At what pressure does the density of Pd5Si3Ge2 (C2/m) come to 8.43 g/cm³, within 0.02 g/cm³? To answer this, we carried out PBEsol calculations with the unnamed code. Runs could be performed only at 0, 2, 4 and 6 GPa.

At 0 GPa, the first calculation yields 8.20 g/cm³.
Our value is too low. We know that pressure raises the density, so the next setting to try is 2 GPa, and it yields 8.31 g/cm³.
Fitting a straight line to the last two points gives an estimate of about 4.2 GPa. The next run is at the nearest available setting, 4 GPa, and gives 8.42 g/cm³.
This is within the tolerance of the target, and the search ends here.